### Searching crystals of space group P3m1 for a given mean nearest-neighbour distance

The aim is to find, among 11 crystals of space group P3m1, a crystal whose mean nearest-neighbour distance is 1.6094 Å to within 0.0300 Å. Candidates were calculated one after another using PBEsol in VASP 6.6.1. The mean atomic mass is available for all candidates and is tabulated here.

```
candidate    mean atomic mass (u)
EuGeP2                      71.63
ZrMoN                       67.06
Al2In4Sb5As                 99.75
Al4Co3Ni4                   47.23
Ni2CuPt                     94.00
AlIn3P2N2                   57.68
InB2N3                      29.74
Ga2CO                       41.86
InNiAuSn                   122.30
InBSbN                      65.35
Al3In3Sb4P2                 81.20
```

Earlier results for crystals of space group P3m1 show that those with a higher mean atomic mass mostly have a larger mean nearest-neighbour distance. This tendency guides the choice of the next candidate.

The first candidate is Ni2CuPt, whose mean nearest-neighbour distance comes out as 2.4809 Å. The value lies above the target. InB2N3, whose mean atomic mass is lower at 29.74 u, is therefore calculated next and gives 1.6162 Å. This crystal meets the target within the tolerance and is the one sought.